This entry seeks the strain along [001] under uniaxial stress at which MgCd2HgTe4 (Cm) has a mean nearest-neighbour distance of 2.8033 Å. A deviation of 0.0008 Å is accepted. The runs use PBEsol in VASP 6.6.1. Each run must use one of the settings -2.4, -1.2, 0, +1.2 and +2.4 %.

The search starts at 0 %. The value there is 2.8001 Å.
The value so far is too low. It is known that stretching a crystal usually moves its atoms apart. The next setting is chosen on the side this points to. That setting is +2.4 %. It gives 2.8059 Å.
A straight line through the two latest points reaches the target at roughly +1.3 %. The setting +1.2 % comes closest. The run there gives 2.8035 Å.
This is close enough to the target. No further runs are needed.